Which biaxial strain in the (001) plane gives Si2P2O (Cmc2_1) a minimum direct gap of 1.54 eV, within 0.02 eV? Calculations with PBE, carried out in Quantum ESPRESSO 7.5, settle this. Calculations are available only at -2, -1, 0, +1 and +2 %.

The search begins at +1 %, which yields 1.81 eV. The value so far exceeds the target. To find the direction, a second run is made at 0 %, which gives 1.72 eV.

A straight line through the last two runs reaches the target at about -2.0 %. The nearest available setting is -2 %, which gives 1.53 eV. This lies within the tolerance of the target, and the search ends.

All runs discussed so far are collected in the following table, in the order of their execution.

\begin{tabular}{lr}
\hline
strain (\%) & minimum direct gap (eV) \\
\hline
1 & 1.81 \\
0 & 1.72 \\
-2 & 1.53 \\
\hline
\end{tabular}